Using rSCAN in VASP, we calculate the band gap of 11 crystals of space group R32 that contain oxygen one by one until we find a value within 0.1 eV of 2.6 eV. The structures used here were first relaxed with PBE. The tabulated values were then calculated on those fixed structures.

The candidates and their known mean atomic mass are listed below.

| candidate | mean atomic mass (u) |
|---|---|
| BaZrAl2O6 | 37.85 |
| AlGaO3 | 28.94 |
| YAl2InO6 | 35.37 |
| YAlO3 | 32.78 |
| SrSc2PbO6 | 48.07 |
| AlBiO3 | 56.79 |
| AlInO3 | 37.96 |
| CaZrAl2O6 | 28.13 |
| ZrAl2PbO6 | 44.84 |
| SrSc2ZrO6 | 36.48 |
| SnO2 | 50.24 |

In earlier results for crystals of space group R32 that contain oxygen, candidates with a higher mean atomic mass mostly showed a smaller band gap. That trend guides the selection here. First up is YAlO3, with a calculated band gap of 4.8 eV. To bring the value down toward the target, we try a higher mean atomic mass. SrSc2PbO6, at 48.07 u, gives 0.6 eV. A straight line through the last two results suggests a mean atomic mass near 40.79 u. AlInO3, at 37.96 u, is the nearest remaining candidate and yields 3.0 eV. Too high. We move to a crystal with a higher mean atomic mass, namely ZrAl2PbO6 (44.84 u), which gives 2.5 eV. That result is within the tolerance, so this crystal is the one sought.